Which of 16 crystals that contain tellurium has a band gap of 1.80 eV, within 0.09 eV? The band gap is calculated for one candidate at a time with G0W0@PBE in VASP 6.6.1. The structures were relaxed with LDA before these calculations. The mean atomic mass of each candidate is listed below. These values are already known.

```
candidate,structure,mean atomic mass (u)
Ge2TeS,Cm,76.2
CaTe,rock salt,83.8
PbTe,zinc blende,167.4
ZnCdTe2,P-4m2,108.2
Rb2TeCl6,Fm-3m,56.8
Rb2TeBr3Cl3,Fmm2,71.6
ZnTe,wurtzite,96.5
BaTe,rock salt,132.5
Zn2TeSe,P3m1,84.3
YInAg2Te4,I-4,116.2
MgZnTe2,R3m,86.2
Rb2TeBr6,Fm-3m,86.4
Be2TeSe,Cm,56.1
BeTe,zinc blende,68.3
LiAlTe2,R-3m,72.3
CdTe,wurtzite,120.0
```

Earlier results for crystals that contain tellurium show that a higher mean atomic mass mostly goes with a smaller band gap. This guides the choice among the candidates.

The search starts with CdTe. The result is 1.58 eV.

Since this falls short of the target, the search moves to a lower mean atomic mass. YInAg2Te4 has 116.2 u and gives 1.77 eV.

YInAg2Te4 meets the target with 1.77 eV. That took two runs.